# Which biaxial strain in the (010) plane gives Ga3Cd5 (Pmmm) the wanted volume per atom?

For Ga3Cd5 (Pmmm), the task is to find the biaxial strain in the (010) plane at which the volume per atom comes to 20.914 Å³, give or take 0.020 Å³. The runs were done with PET-MAD-S 1.6 in UPET 0.3.1. One thing to be aware of is that the setting cannot be varied freely. Runs are possible at 0, +1, +2 and +3 % and at no other values.

A first run at 0 % gives 20.464 Å³. The current result is too low, and stretching a crystal usually gives it more volume. Putting those two together, the next setting to try was +1 %. It gave 20.631 Å³. A straight line through the last two runs reaches the target at about +2.7 %. The nearest setting available is +3 %, which gives 20.905 Å³. That is close enough to 20.914 Å³, so no further runs were needed.